We are given 15 crystals that contain tin. We look for one whose band gap equals 0.734 eV to within 0.060 eV. Each candidate is calculated separately with TPSS in VASP. The crystal structures were relaxed beforehand with r2SCAN+rVV10.

The table below gives the known mean atomic mass of every candidate.

| candidate | structure | mean atomic mass (u) |
|---|---|---|
| SnPHO3 | Cc | 33.1 |
| GeSnSe2 | Pmn2_1 | 87.3 |
| GeSnSe2 | P2_1/c | 87.3 |
| SnSbBr | P3m1 | 106.8 |
| SnBiBr | P3m1 | 135.9 |
| TaSn2BiO6 | Pmm2 | 72.3 |
| SnPbTe2 | Amm2 | 145.3 |
| SnPBr | P3m1 | 76.5 |
| Si4Ge2SnC3 | R3m | 41.2 |
| GeSnSe2 | Pmc2_1 | 87.3 |
| SnAsBr | P3m1 | 91.2 |
| Sn2TeSe3 | P3m1 | 100.3 |
| Ge2Sn2Se3S | Pm | 81.5 |
| TiSn2Se4S2 | P-3m1 | 73.9 |
| SnTe2 | P6_3mc | 124.6 |

We can use a trend found in earlier results for crystals that contain tin. In these crystals, the band gap is mostly smaller where the mean atomic mass is higher. That guides our choice. The first candidate is Ge2Sn2Se3S. Its band gap comes out as 0.557 eV. We are below the target. We therefore move to a lower mean atomic mass. The candidate SnPBr has 76.5 u and gives 0.723 eV. That is close enough to 0.734 eV. This crystal is our answer.